This section seeks, among 12 films that contain titanium, a crystal whose work function equals 3.957 eV to within 0.040 eV, with each candidate calculated in turn using r2SCAN as implemented in the unnamed plane-wave code.

The table below gives the mean nearest-neighbour distance of the candidates, taken from earlier calculations.

```
candidate      crystal structure                     film  mean nearest-neighbour distance (Å)
TiSi2(010)                  Immm                   15.4 Å                                 2.61
Ti4AlRu5(101)             P4/mmm                   11.9 Å                                 2.52
Ti2O(10-10)            CdI2 type                    7.7 Å                                 2.06
Ti2O3(0001)                 R-3c                    4.6 Å                                 1.87
ZrTi2O(100)                 Cmmm                    4.7 Å                                 2.14
TiNbO4(100)                I-4m2                    5.9 Å                                 1.90
TiSe(001)                   Pnma                   15.7 Å                                 2.54
LiTiO2(11-20)               R-3m                    7.2 Å                                 1.95
Hf2TiC3(110)              I4/mmm                    9.0 Å                                 2.20
Ti2AlO5(001)                Cmcm                    9.7 Å                                 1.84
ZrTiCu(001)                    –  11 Å, Ti at the surface                                 2.70
Ti6NO(10-10)               P-31c                    8.9 Å                                 2.04
```

Previous results for films that contain titanium suggest a common trend: where the mean nearest-neighbour distance is larger, the work function is mostly larger as well, and the search draws on this.

Starting with Ti6NO(10-10), the calculation gives a work function of 3.175 eV. The result is too low, so a candidate with a larger mean nearest-neighbour distance is needed, and Ti4AlRu5(101), at 2.52 Å, gives 3.544 eV. The result lies below the target, so the next candidate should have a larger mean nearest-neighbour distance. This is ZrTiCu(001), whose mean nearest-neighbour distance is 2.70 Å, and it yields 4.010 eV. From a straight line through the last two results, the target should correspond to a mean nearest-neighbour distance of roughly 2.68 Å, and the nearest remaining candidate, TiSi2(010) with 2.61 Å, gives 4.361 eV. This result for TiSi2(010) departs from the expected trend and moves away from the target, a sign that other factors besides the mean nearest-neighbour distance play a part. The search is therefore continued. With the value too high, the next choice is TiSe(001), which has a smaller mean nearest-neighbour distance of 2.54 Å and gives 3.943 eV. It follows that this is the crystal being looked for, found after five runs.